This search looks for a crystal with a maximum zone-centre phonon frequency without LO shift of 865 cm⁻¹, within 20 cm⁻¹, among 9 crystals that contain niobium. The maximum zone-centre phonon frequency without LO shift is calculated with MACE-MPA-0 in MACE, one candidate at a time. The search uses the known mean atomic mass of each candidate, given below.

```
candidate,mean atomic mass (u)
NbCo2Rh (P4/mmm),78.4
TiNbGe2 (Cmmm),71.5
NaLiNb2O6 (Cmmm),31.2
ZrNbN2 (P4/mmm),53.0
ZrTi2NbO8 (I-4m2),34.0
Hf3NbO8 (Pmm2),63.0
LaNbPb2O6 (P4/mmm),74.2
Ti2NbN3 (C2/m),38.4
NbGaP (P-62m),64.5
```

Earlier results cover crystals that contain niobium. They show that a higher mean atomic mass mostly comes with a lower maximum zone-centre phonon frequency without LO shift. The workflow uses this to pick candidates.

The search starts with TiNbGe2. The result is 254 cm⁻¹. The value is too low. NaLiNb2O6 is calculated next, because its mean atomic mass of 31.2 u is lower. The result is 855 cm⁻¹. The sought crystal has been found. No further candidates are checked.